The task is to find the pressure at which ZrZn2 (cubic Laves) has a lattice parameter a of 7.3218 Å. A deviation of 0.0080 Å is allowed. Each run is a calculation with r2SCAN, done in VASP 6.6.1. The runs can be done at 0, 2, 4 and 6 GPa. No other settings are possible.

The first run is at 0 GPa. It gives 7.3448 Å. We have a value that is too high. It is known that pressure usually shortens the lattice parameters. This points to 4 GPa as the next setting. That run gives 7.2655 Å. The last two runs define a straight line. On it, the target lies at roughly 1.2 GPa. The closest setting we can use is 2 GPa, which gives 7.3038 Å. The settings 0 GPa and 2 GPa are neighbours. The target 7.3218 Å lies between their results, but neither result is within the tolerance. The closest is 2 GPa, with 7.3038 Å. A straight line between the two results reaches the target at about 1.1 GPa.

We now collect the runs in one table. They appear in the order in which they were made.

```
pressure (GPa)   a (Å)
0               7.3448
4               7.2655
2               7.3038
```